# Finding a crystal with a set shear modulus among crystals of three elements

I searched 10 crystals of three elements for one with a shear modulus of 75 GPa, allowing 3 GPa either way. The shear modulus of each candidate came from a separate SevenNet-0+D3(BJ) calculation in SevenNet 0.13.0.

The table below lists the mean nearest-neighbour distance for each candidate, as known from earlier calculations.

```
candidate       mean nearest-neighbour distance (Å)
Sc6GaN7 (Immm)                                 2.20
LiBiO3 (R-3)                                   2.11
BaSi2O5 (C2/m)                                 1.82
TaBi3O7 (P-1)                                  2.11
Li8GeO6 (R-3)                                  1.91
Ca2NF (P-3m1)                                  2.44
WMo3S8 (Pmm2)                                  2.40
MgZnCl4 (P2/m)                                 2.47
ZrGeO4 (Cmmm)                                  1.94
HfTiCl8 (P-1)                                  2.33
```

Earlier results for crystals of three elements show that those with a larger mean nearest-neighbour distance mostly have a lower shear modulus. That gives a sensible way to choose which candidate to try.

Starting with MgZnCl4, the calculated shear modulus is 11 GPa. The result is below the target. I therefore moved to a crystal with a smaller mean nearest-neighbour distance, namely LiBiO3 (2.11 Å), which gives 24 GPa. That is too low, so the next candidate should have a smaller mean nearest-neighbour distance: BaSi2O5, with a mean nearest-neighbour distance of 1.82 Å. It gives 73 GPa. That is close enough to 75 GPa, so the search stops with this crystal.